Finding the share of In replaced by Al that gives InAgO2 (P6_3/mmc) a chosen band gap

The band gap of InAgO2 (P6_3/mmc) is to be brought to 2.74 eV, within 0.07 eV, by choosing the share of In replaced by Al. HSEsol calculations in VASP 6.6.1 are used. All structures were first relaxed with PBEsol. The values were then calculated on these structures. The possible settings are 0, 16.7, 50, 83.3 and 100 %. Values between them were not calculated.

The first run, at 0 %, gives 1.61 eV. A result that is too low at an extreme setting leaves settings on one side only. The search therefore continued with 16.7 %. This run gave 1.77 eV. The value moved toward the target but did not reach it. So 83.3 % is tried next. It gives 2.69 eV. The result lies within the tolerance. No further runs were needed.

All runs are given in the following table. They appear in the order in which they were made.

| share replaced (%) | band gap (eV) |
|---|---|
| 0 | 1.61 |
| 16.7 | 1.77 |
| 83.3 | 2.69 |